Which pressure puts the c-axis lattice thermal conductivity at 300 K of GaAlSb2 (P-4m2) at 15.85 W/(m K), allowing 1.00 W/(m K) either way? Runs with PET-OMAD-S+D3(BJ) in UPET 0.3.1 provide the answer. The calculations could be run only at 0, 2, 4 and 6 GPa.

We start at 0 GPa. The result is 29.86 W/(m K). The first run sat at one end of the range of settings, and its result came out too high. That leaves settings on one side only. The next run, at 4 GPa, gives 18.58 W/(m K). The last step went the right way, but not far enough. The next run goes further, to 6 GPa, and gives 12.51 W/(m K). The search stops here with no setting that fits. Neighbouring settings 4 GPa and 6 GPa give results on either side of 15.85 W/(m K). Neither is within the tolerance. Setting 4 GPa comes closest, with 18.58 W/(m K). Linear interpolation puts the target at around 4.9 GPa.

For reference, the following table collects each run from the text in its original order.

```
pressure (GPa),c-axis lattice thermal conductivity at 300 K (W/(m K))
0,29.86
4,18.58
6,12.51
```